At which thickness of a film with (110) faces does the ionisation energy of AlSb (zinc blende) reach 4.852 eV, within 0.003 eV? You answer this with PBEsol calculations in Quantum ESPRESSO 7.5. You can run the calculation only at 4.4, 8.7, 13.1 and 17.5 Å.

A first calculation at 8.7 Å gives 4.896 eV. Too high, and with only one point you cannot tell the direction. The next run, at 13.1 Å, gives 4.860 eV. The result approaches the target without reaching it, so 17.5 Å comes next and gives 4.853 eV. The value is within the tolerance, and the search ends after three runs.